Which of 11 crystals that contain yttrium has a band gap of 1.494 eV, within 0.200 eV? We calculate the band gap with PW91 in VASP, one candidate at a time. Before these calculations, all structures were relaxed with PBE. The following table gives the known mean atomic mass for every candidate.

```
candidate          mean atomic mass (u)
YAlO3 (I4/mcm)                       33
YZr2Hf (Pmm2)                       112
YAlO3 (Imma)                         33
Y2ZnSnS6 (P-6m2)                     55
YAlSi (Cmcm)                         48
CsYSO (Pmm2)                         67
Y2Al2SiGe (C2/m)                     55
Y2ZrHf2Ti3 (Fmm2)                    96
La2YScO6 (R3)                        51
LuYSc2O6 (P4/mmm)                    45
LaY2ScO6 (R3)                        46
```

For crystals that contain yttrium, earlier results point to an opposite trend: a higher mean atomic mass mostly means a smaller band gap. That trend guides our choice.

First up is YZr2Hf. Its band gap is 0.000 eV.

The value lies below the target, so we turn to Y2ZrHf2Ti3, whose mean atomic mass of 96 u is lower. It comes out at 0.000 eV.

Too low. The next candidate should have a lower mean atomic mass, so we pick CsYSO, with 67 u, and get 1.503 eV.

This is the crystal we were looking for.